Out of 12 films with (110) faces, which one has an electron affinity of 3.21 eV, to within 0.08 eV? I calculated the candidates one by one with LDA in VASP. The band gap values below come from earlier calculations, one for each candidate.

```
candidate	crystal structure	film	band gap (eV)
RbBr(110)	CsCl type	16.8 Å	3.721
Pb5SeS4(110)	I4/mmm	8.8 Å	0.684
AlN(110)	zinc blende	9.2 Å	2.687
BN(110)	zinc blende	5.1 Å	2.391
CsSc3Au2Te6(110)	C2/m	8.0 Å	0.685
Ge(110)	Ia-3	7.3 Å, H-capped	0.593
Sc3AlInN5(110)	I4mm	8.8 Å	0.922
K2Se3(110)	Cmc2_1	6.0 Å	1.332
In2SbP(110)	–	9 Å, P at the surface	0.509
AgInTe2(110)	I-42d	6.7 Å	0.665
ZrHfO4(110)	I4_1/a	7.1 Å	3.442
AlAs(110)	zinc blende	10.1 Å	0.717
```

Earlier results show that, for films with (110) faces, those with a larger band gap mostly have a smaller electron affinity. The choice of candidates follows this. For the first calculation I took RbBr(110). The result is 1.72 eV. That is too low, so the next candidate should have a smaller band gap: K2Se3(110), with 1.332 eV. It gives 3.07 eV. Drawing a straight line through the last two points, the target corresponds to a band gap near 1.084 eV. The nearest remaining crystal is Sc3AlInN5(110) (0.922 eV), which gives 3.18 eV. This crystal matches the target within tolerance, which ends the search.